Among 11 crystals that contain magnesium, I looked for one with a maximum zone-centre phonon frequency without LO shift of 390.8 cm⁻¹ to within 20.0 cm⁻¹, running PET-OMAD-S in UPET on one candidate after the other.

For each candidate the mean atomic mass is already available, as listed here.

| candidate | structure | mean atomic mass (u) |
|---|---|---|
| MgZnSn | half-Heusler | 69 |
| Mg2Ge | P4/nmm | 40 |
| Mg2GeSnSe6 | R3 | 71 |
| YMg2PC | P4mm | 36 |
| MgPb4Te2Se3 | R3m | 135 |
| SrMgTe4 | P2_1/c | 104 |
| Mg2SiGeSe6 | R3 | 62 |
| Mg2HgPt | P6_3/mmc | 111 |
| MgHf2CdO6 | Pmn2_1 | 59 |
| MgZnAg6 | P4/mmm | 92 |
| MgRuAs2 | R3m | 69 |

The choice follows a trend seen in earlier results for crystals that contain magnesium: those with a higher mean atomic mass mostly have a lower maximum zone-centre phonon frequency without LO shift.

Starting with Mg2GeSnSe6, the calculated maximum zone-centre phonon frequency without LO shift is 257.3 cm⁻¹.

Since the value falls short, a candidate with a lower mean atomic mass comes next. That is Mg2Ge (40 u), which gives 305.3 cm⁻¹.

The result is below the target, so I moved to a crystal with a lower mean atomic mass, namely YMg2PC at 36 u. It gives 666.6 cm⁻¹.

No hit this time. The computed values point to a mean atomic mass between 36 u and 40 u for the crystal we are after, and no remaining candidate sits in that range. Mg2Ge came closest with 305.3 cm⁻¹.